### Finding the share of P replaced by As that gives AlGa3P4 (P-43m) a chosen lattice parameter a

At what share of P replaced by As is the lattice parameter a of AlGa3P4 (P-43m) equal to 5.620 Å, within 0.010 Å? PET-MAD-S 1.6 calculations in UPET give the answer. Runs are possible only at the following settings: 0, 25, 50, 75 and 100 %.

The search starts at 50 %, with a result of 5.566 Å.

This falls short of the target. To find the direction, a second run is made at 0 %. The result is 5.457 Å.

By a straight line through the last two points, the target lies at about 75 %. 75 % is the nearest setting and gives 5.620 Å.

This is within the tolerance of the target, so the search ends.